### Screening crystals of space group P3m1 for a target minimum direct gap

The task was to identify which of 13 crystals of space group P3m1 has a minimum direct gap of 4.427 eV within 0.200 eV. The minimum direct gap was computed successively for individual candidates with G0W0@PBEsol in VASP 6.6.1. Structural relaxation had been carried out beforehand using PBE. For all candidates, the mean atomic mass is known in advance, as listed below.

| candidate | mean atomic mass (u) |
|---|---|
| CaTiSO2 | 30.4 |
| Zn3SeS2 | 56.5 |
| MgZn3O4 | 35.6 |
| B2SbAs | 54.6 |
| YScO3 | 36.4 |
| Na3Li3Sb2 | 41.7 |
| LaScO3 | 46.4 |
| LiAlO2 | 16.5 |
| RbLiSO | 35.1 |
| YScGaN3 | 40.9 |
| ZnCdTe2 | 108.2 |
| InAlN2 | 42.5 |
| LaScAl2O6 | 33.4 |

The choice of candidates was guided by earlier results for crystals of space group P3m1, in which a higher mean atomic mass mostly goes with a smaller minimum direct gap.

For RbLiSO, the first candidate, the calculation yields 2.758 eV. With the value below the target, the search moved to LiAlO2, a crystal with a lower mean atomic mass (16.5 u), which gives 4.338 eV. This crystal thus satisfies the target of 4.427 eV within the tolerance and is the one sought.